Search among crystals that contain cobalt for a given volume per atom

Target: a volume per atom of 4.69 Å³, within 0.30 Å³, among 11 crystals that contain cobalt. Calculations run one candidate at a time, with PBE in VASP. For guidance, the known mean atomic mass of all candidates:

| candidate | structure | mean atomic mass (u) |
|---|---|---|
| Co4F | Pm-3m | 50.9 |
| Co2W | P-62m | 100.6 |
| Co3C2 | P-3m1 | 40.2 |
| Al6CoRu5 | P4/mmm | 60.5 |
| Fe2Co | Fmmm | 56.9 |
| CdCo2Se3 | P6/mmm | 77.9 |
| AlCo | zinc blende | 43.0 |
| CoH4 | P-4m2 | 12.6 |
| CoC3 | Cu3Au type | 23.7 |
| Al2Co | F-43m | 37.6 |
| BaCoO2 | P6/mmm | 57.1 |

Guide for the choice: in earlier results for crystals that contain cobalt, mean atomic mass and volume per atom mostly rise together, a higher mean atomic mass with a larger volume per atom.

1. First candidate: BaCoO2, with a volume per atom of 15.28 Å³.
2. The value lies above the target. A lower mean atomic mass is called for, and CoC3, at 23.7 u, gives 7.55 Å³.
3. Since the value is too high, CoH4 is tried next for its lower mean atomic mass of 12.6 u. It gives 4.69 Å³.

That matches the target of 4.69 Å³ within the tolerance. Search done after three runs.